### Finding a chosen transverse speed of sound among crystals of space group R-3m

Here we look for a crystal among 12 crystals of space group R-3m with a transverse speed of sound of 2.8 km/s, within 0.1 km/s, calculating the transverse speed of sound with CHGNet 0.3.0 in the chgnet package candidate by candidate.

Each candidate's mean atomic mass is already available, as listed here.

```
candidate   mean atomic mass (u)
Mn3Co2O5                    36.3
NiCu5O8                     36.0
TiTaO4                      48.8
CdNiO2                      50.8
TiCuO2                      35.9
GaP                         50.3
Ni3Cu2SbO8                  39.5
Y2C                         63.3
Pt                         195.1
HfGeO4                      52.5
CoCu3Pd4O8                  50.2
Li4Co3RuO8                  27.1
```

The choice here is guided by earlier results for crystals of space group R-3m, where a higher mean atomic mass has mostly come with a lower transverse speed of sound.

A first calculation for NiCu5O8 yields a transverse speed of sound of 2.2 km/s. That is too low, so the next candidate has a lower mean atomic mass: Li4Co3RuO8, with 27.1 u. It gives 2.8 km/s. That matches 2.8 km/s within the tolerance, so this crystal is the one sought, found after two runs.